**How the biaxial strain in the (0001) plane sets the minimum optical phonon frequency of TaWMoN3 (R3)**

The question is simple: for which biaxial strain in the (0001) plane does the minimum optical phonon frequency of TaWMoN3 (R3) come to 158.37 cm⁻¹, within a margin of 0.60 cm⁻¹? Calculations with PET-MAD-S 1.6 in UPET supply the answer. Only certain settings are open to the calculations here, namely -1.5, -0.75, 0, +0.75 and +1.5 %.

At 0 %, the starting point, the result is 155.72 cm⁻¹.

So far the value is too low, and with a single run there is no telling which direction helps. At +0.75 %, the second run gives 153.06 cm⁻¹.

A straight line through the last two runs reaches the target at about -0.75 %. The nearest available setting is -0.75 %, which gives 158.61 cm⁻¹.

That is within the tolerance, so the search stops here.

Here, for completeness, are all the calculations in the order they were done.

| strain (%) | min. optical phonon at Γ (cm⁻¹) |
|---|---|
| 0 | 155.72 |
| 0.75 | 153.06 |
| -0.75 | 158.61 |